We have 10 crystals of space group P6_3/mmc and want one with a density of 9.949 g/cm³, allowing 0.300 g/cm³. Calculations with PBE in the unnamed code are made for one candidate at a time.

Before any calculation, we already know the mean atomic mass of each candidate, as listed below.

| candidate | mean atomic mass (u) |
|---|---|
| KCl | 37.27 |
| Sc4BSb3 | 69.49 |
| B2Se | 33.53 |
| SrO | 51.81 |
| Hf5H2 | 127.78 |
| WC3 | 54.97 |
| CdP3 | 51.33 |
| BiS3 | 76.29 |
| GaW | 126.78 |
| Y3I | 98.40 |

To choose the next candidate, we use a trend seen in earlier results for crystals of space group P6_3/mmc: where the mean atomic mass is higher, the density is mostly higher as well.

The first candidate is B2Se, and its density comes out as 4.675 g/cm³. The value lies below the target. Moving to a higher mean atomic mass, we calculate BiS3, whose mean atomic mass is 76.29 u, and get 6.096 g/cm³. Since we are below the target, we choose a crystal with a higher mean atomic mass. GaW, at 126.78 u, gives 10.145 g/cm³. This crystal meets the requirement, which completes the search.